**Pressure needed for a chosen minimum direct gap in Li16Sb2N8O (R-3)**

We look for the pressure at which Li16Sb2N8O (R-3) has a minimum direct gap of 4.703 eV. A deviation of up to 0.020 eV is accepted. Each run is a PBE0@PBE calculation with GPAW. Before these calculations, all structures had been relaxed with PBE. Only the settings 0, 3, 6 and 9 GPa are available for runs.

Starting point: 0 GPa. This gives 4.248 eV.

The opening run used one end of the settings. Its value is below what we want. Only the settings on one side can help now. With 3 GPa, the result is 4.425 eV.

A straight line through the last two points hits the target near 7.7 GPa. Running at 9 GPa, the closest setting, gives 4.710 eV.

That is close enough to 4.703 eV. We stop after three runs.